We want to find the biaxial strain in the (010) plane that brings the volume per atom of SiGe4 (Imma) to 21.632 Å³, with a tolerance of 0.040 Å³, using PBEsol calculations in GPAW 26.7.0. In this exercise the calculations can be carried out only at the settings -2.25, -1.5, -0.75 and 0 %, so the answer must be chosen from among these values.

At 0 %, the starting point, the result is 22.345 Å³. So far the value is too high. Since stretching a crystal usually gives it more volume, the next setting should lie on the side that corrects this, and we therefore try −1.5 %, which gives 21.850 Å³.

The straight line through the two latest runs meets the target at about −2.16 %. Taking the nearest available setting, −2.25 %, we find 21.617 Å³. That is close enough to 21.632 Å³ to meet the tolerance, and the search is therefore finished.